For Ca2AuBrO2 (R-3m) we seek the biaxial strain in the (0001) plane that brings its mean nearest-neighbour distance to 2.261 Å, allowing a tolerance of 0.001 Å. The calculations are run with PBEsol in the unnamed plane-wave code. Only the settings -4.5, -3, -1.5 and 0 % can be computed. Intermediate values are not available.

Starting at −3 %, the result is 2.243 Å.

It is known that stretching a crystal usually moves its atoms apart. With the present result too low, that points us towards 0 %, and the calculation there gives 2.261 Å.

This is within the tolerance, so the search stops here.